### Finding the strain along [100] under uniaxial stress that gives VWC (Pmn2_1) a chosen volume per atom

For VWC (Pmn2_1), we search for the strain along [100] under uniaxial stress at which the volume per atom equals 11.741 Å³ within 0.008 Å³. All runs use PBE in VASP 6.6.1. Runs are possible at -1.6, -0.8, 0, +0.8 and +1.6 %, and at no other setting.

We start at 0 % and obtain 11.768 Å³. We know that stretching a crystal usually gives it more volume. With the current value too high, this points to -1.6 %, which yields 11.683 Å³. The last two runs, joined by a straight line, reach the target near -0.51 %. The run at -0.8 %, the nearest setting, returns 11.726 Å³. The target 11.741 Å³ lies between the results for -0.8 % and 0 %, which are neighbouring settings, but neither result falls within the tolerance. The closest is -0.8 %, with 11.726 Å³. A straight line between the two results reaches the target at about -0.51 %.

The table lists every run described above, in the order in which we make them.

```
strain (%)  volume per atom (Å³)
0                         11.768
-1.6                      11.683
-0.8                      11.726
```